What we set out to find was the biaxial strain in the (001) plane that brought the minimum direct gap of AlB2N3 (I-4m2) to 3.503 eV within 0.010 eV, using PBEsol calculations in VASP. Only the settings -1.6, -0.8, 0, +0.8 and +1.6 % are admissible for the calculations.

To begin with we ran at 0 %, and the result was 3.432 eV. Since the result was too low and one run said nothing about the direction, the next run went at +0.8 %. It came out at 3.370 eV. Going by a straight line through the two latest results, the target sat at roughly -0.92 %. The closest setting on offer was -0.8 %, which came out at 3.498 eV. This result was close enough to the target of 3.503 eV, and the search ended after three runs.